## Finding the biaxial strain in the (0001) plane that gives LiYPCl (R3m) the wanted volume per atom

The question is at which biaxial strain in the (0001) plane the volume per atom of LiYPCl (R3m) reaches 21.9 Å³, within 0.1 Å³. We answer it with PBE+D3(BJ) calculations in GPAW 26.7.0. The set of possible runs is limited to 0, +0.75, +1.5 and +2.25 %.

We start at 0 % and get 21.2 Å³. The value so far is too low. We know that stretching a crystal usually gives it more volume, so the next setting should lie on the side that corrects this. That points to +0.75 %, which gives 21.4 Å³. If we draw a straight line through the last two runs, it reaches the target at about +2.63 %. The nearest setting we can use is +2.25 %, and that gives 21.9 Å³. That meets the target of 21.9 Å³ within the tolerance. The search took three runs in total.